Goal: an in-plane stress of -3.478 GPa ± 0.600 GPa for ScAlO3 (Pnma), by varying the biaxial strain in the (010) plane. Calculations: PBEsol, VASP 6.6.1. Runs are possible only at -1.5, -0.75, +0.75 and +1.5 %.

A first run at -1.5 % yields -6.614 GPa. So far the value is too low, and more stretching needs more tensile stress. This points to +0.75 %, giving 3.074 GPa. The last two runs, joined by a straight line, point to about -0.77 %. At -0.75 %, the closest available, the result is -3.229 GPa. The result is close enough to -3.478 GPa, so the search is complete after three runs.